## Finding the biaxial strain in the (0001) plane at which ZnCd2SeS2 (P3m1) reaches a target minimum direct gap

The question is at what biaxial strain in the (0001) plane the minimum direct gap of ZnCd2SeS2 (P3m1) equals 1.684 eV, give or take 0.005 eV. Each run is a GLLB-SC calculation in GPAW 26.7.0. Relaxation of the structures was done separately, with PBEsol. The choice is limited to 0, +0.75, +1.5 and +2.25 %. Settings in between can't be run.

A first run at 0 % comes out at 1.646 eV. We started at the end of the range, and the result came out too low. That leaves settings on one side only. Next is +1.5 %, which gives 1.720 eV. The last two runs, joined by a straight line, point to about +0.77 %. So the next run is at +0.75 %, the nearest setting available, and it gives 1.687 eV. This meets the target, and we stop.